At which thickness of a film with (11-20) faces does the band gap of Al2AsP (R3m) reach 1.00 eV, within 0.01 eV? I answer this question with PBEsol calculations in GPAW. The settings at which I am able to carry out runs are 3.9, 7.9, 11.8 and 15.8 Å.

I start with a run at 7.9 Å and obtain 1.16 eV. Since the result lies above the target and one run says nothing about the direction, I add a run at 15.8 Å, which gives 0.98 eV. With the target caught between 7.9 Å and 15.8 Å, the next run is at 11.8 Å, which gives 1.00 eV. That meets the tolerance, and the search is complete.

To close, I list the runs described above in the table below, kept in the order in which I ran them.

| thickness (Å) | band gap (eV) |
|---|---|
| 7.9 | 1.16 |
| 15.8 | 0.98 |
| 11.8 | 1.00 |